Looking for the thickness of a film with (10-10) faces that gives InSb (wurtzite) the wanted ionisation energy

This search looks for the thickness of a film with (10-10) faces that brings the ionisation energy of InSb (wurtzite) to 4.865 eV (tolerance 0.010 eV). Calculations use HSE06 in VASP 6.6.1. The crystal structures were relaxed beforehand with PBEsol. The available settings are limited to 4, 8, 12 and 15.9 Å, and the answer must be sought among these.

Run 1 at 4 Å gives 5.209 eV.

Since the first run already used an extreme setting and its value was too high, the search can only move one way. 8 Å is next and gives 4.932 eV.

That moved toward the target but fell short, so a run further on at 12 Å gives 4.884 eV.

The last step went the right way but not far enough, so we went on to 15.9 Å. It gives 4.860 eV.

Close enough to 4.865 eV, so we're done.